We look for the share of Cs replaced by Rb that gives CsI (CsCl type) a mean nearest-neighbour distance of 3.785 Å, within 0.006 Å. Each run is a PBEsol calculation in Quantum ESPRESSO. You can run the calculation at 0, 33.3, 66.7 and 100 %, but at no other setting.

The search starts at 33.3 %, with a result of 3.837 Å.

Too high. With only one run, the direction is unknown. So we try 100 % next and get 3.769 Å.

The results at 33.3 % and 100 % bracket the target. Next we run at 66.7 %, between the two. It gives 3.785 Å.

We are close enough to 3.785 Å now, so we stop. In total we made three runs.

Here are all the runs, listed in the order in which they were done.

```
share replaced (%)  mean nearest-neighbour distance (Å)
33.3                                              3.837
100                                               3.769
66.7                                              3.785
```